**The maximum zone-centre phonon frequency without LO shift of crystals that contain cadmium and the search for a given value**

Using r2SCAN in VASP 6.6.1, I calculated the maximum zone-centre phonon frequency without LO shift for one candidate at a time, to find which of 10 crystals that contain cadmium reaches 591.1 cm⁻¹ within 10.0 cm⁻¹.

From earlier calculations, the mean nearest-neighbour distance of every candidate is already known. The values are as follows.

<table>
<tr><th>candidate</th><th>structure</th><th>mean nearest-neighbour distance (Å)</th></tr>
<tr><td>Cd3HgSe2S2</td><td>P3m1</td><td>2.592</td></tr>
<tr><td>MgCd2O3</td><td>P3m1</td><td>2.082</td></tr>
<tr><td>HfCdN2</td><td>I4_1/amd</td><td>2.209</td></tr>
<tr><td>Cd3HgSe4</td><td>P3m1</td><td>2.662</td></tr>
<tr><td>Cs4CdAsP</td><td>R3m</td><td>3.135</td></tr>
<tr><td>Cd3HgTe4</td><td>P3m1</td><td>2.841</td></tr>
<tr><td>Mg2CdBi2</td><td>P-3m1</td><td>2.981</td></tr>
<tr><td>InCdPS</td><td>R3m</td><td>2.536</td></tr>
<tr><td>GaCd3N</td><td>Pm-3m</td><td>2.487</td></tr>
<tr><td>Cd3HgS4</td><td>P3m1</td><td>2.551</td></tr>
</table>

Among crystals that contain cadmium, a larger mean nearest-neighbour distance has mostly gone together with a lower maximum zone-centre phonon frequency without LO shift in earlier results, and this guided the search.

The first calculation, for Cd3HgS4, gave 294.4 cm⁻¹.

This value is too low. A smaller mean nearest-neighbour distance was called for, so I chose HfCdN2, at 2.209 Å, which gave 542.5 cm⁻¹.

From a linear estimate through the last two results, a mean nearest-neighbour distance of about 2.142 Å would be needed. The nearest candidate left was MgCd2O3, at 2.082 Å, giving 596.4 cm⁻¹.

This is the crystal I was looking for, so the search ends here.